The task is to find the pressure at which CaTi2PbO6 (P4mm) has a volume per atom of 12.85 Å³, to within 0.30 Å³. The calculations use MACE-MPA-0 in MACE. Our choice is restricted to 0, 2.5, 5, 7.5 and 10 GPa, because these are the only settings at which a run can be done.

At 2.5 GPa, the starting point, the result is 12.31 Å³. So far the result is too low. We know that pressure lowers the volume per atom, and this tells us which side to move to. The next setting is 0 GPa, and it gives 13.66 Å³. The settings 0 GPa and 2.5 GPa are neighbours, and 12.85 Å³ lies between their results. Since neither is close enough, we report 2.5 GPa as the nearest, with 12.31 Å³. A straight line between the two results would give 12.85 Å³ at about 1.5 GPa.